Finding the volume per atom at which Mn (Pm-3m) reaches a wanted pressure

I search for the volume per atom at which the pressure of Mn (Pm-3m) comes to 23 GPa, accepting a deviation of 2 GPa. Each run is an r2SCAN calculation in the unnamed plane-wave code. The settings available to me are 10.614, 11.075, 11.998 and 12.46 Å³, and nothing in between.

I start at 11.075 Å³, which gives 10 GPa. With the value too low, I use the fact that a smaller volume means a higher pressure and pick 10.614 Å³ next. This gives 23 GPa. I am now within the tolerance of the target and stop after two runs.